Calculations with PET-OMAD-S in UPET 0.3.1 are used to find, among 11 crystals that contain scandium, a crystal whose maximum zone-centre phonon frequency without LO shift equals 290 cm⁻¹ to within 10 cm⁻¹. Only one candidate is calculated at a time. The candidates are listed below together with their mean nearest-neighbour distance, taken from earlier calculations.

```
candidate   structure  mean nearest-neighbour distance (Å)
Li2ScTaS4        P2/m                                2.514
Sc3Ga3WO12         R3                                1.929
Y6ScGaN8         R-3m                                2.352
ScInCdC2        P-4m2                                2.341
ScS         rock salt                                2.572
MgScTaAs         Pmmn                                2.653
Sc4InN5          R-3m                                2.242
Sc5AlN6           R32                                2.056
ScCuTe2          R-3m                                2.823
LuScIn2N4          Cm                                2.278
ScVSi2         Pmn2_1                                2.475
```

In earlier results for crystals that contain scandium, the mean nearest-neighbour distance and the maximum zone-centre phonon frequency without LO shift mostly change in opposite directions. This relation, limited to crystals that contain scandium, served as a guide in the search.

The search is started with LuScIn2N4, which gives 557 cm⁻¹. This result is too high, so a crystal with a larger mean nearest-neighbour distance is taken next: MgScTaAs, with a mean nearest-neighbour distance of 2.653 Å. It gives 286 cm⁻¹. As this value lies within the tolerance of the target, the search among the crystals was concluded with this candidate.